Looking for a crystal with a chosen minimum direct gap among crystals of four elements

In this part I wanted to find out which of 14 crystals of four elements has a minimum direct gap of 3.866 eV, within 0.100 eV. I calculated the minimum direct gap for one candidate at a time with MS2 in VASP. All structures were taken from an earlier relaxation with PBE. I started from the known mean atomic mass of the candidates, listed below.

```
candidate,structure,mean atomic mass (u)
RbAgIBr,R3m,100
LaAl2BiO6,I-42m,50
LaYAl2O6,I-42m,38
CuAgIBr,R3m,95
Na2TaNbO6,R3,42
Mg2Hg4SeS5,P3m1,91
TiSnPb2O6,Amm2,68
Sn5Te2SeS2,I4mm,99
BaCd2TeC,P3m1,100
LaYSi2O7,C2,36
Sr2ZrTiO6,P4mm,41
MgZn2CdO4,Amm2,41
Ba2TiSnO6,P4/mmm,54
HfInN2F,P-6m2,68
```

Since earlier results for crystals of four elements show that a higher mean atomic mass mostly means a smaller minimum direct gap, I used the mean atomic mass to decide where to look next. I began the search with HfInN2F and obtained 0.591 eV. To bring the result up, I went to LaYAl2O6, which has a lower mean atomic mass (38 u). Its result was 3.924 eV. So this is the crystal I was searching for, and I stopped at this point.